Reaching a target density in ScAl2GaN4 (Cm) by adjusting the strain along [010] under uniaxial stress

The target is a density of 4.062 g/cm³ for ScAl2GaN4 (Cm), with a tolerance of 0.005 g/cm³. Runs with r2SCAN in VASP 6.6.1 are made at different values of the strain along [010] under uniaxial stress until it is met. Runs can be carried out at -4.5, -3, -1.5 and 0 %, and at no other setting.

The first setting tried is 0 %. It gives 4.001 g/cm³.

So far the value is too low. The relevant fact is that stretching a crystal usually lowers its density. Accordingly, -3 % is tried next. Its result is 4.061 g/cm³. This result is within the tolerance. No further run is needed.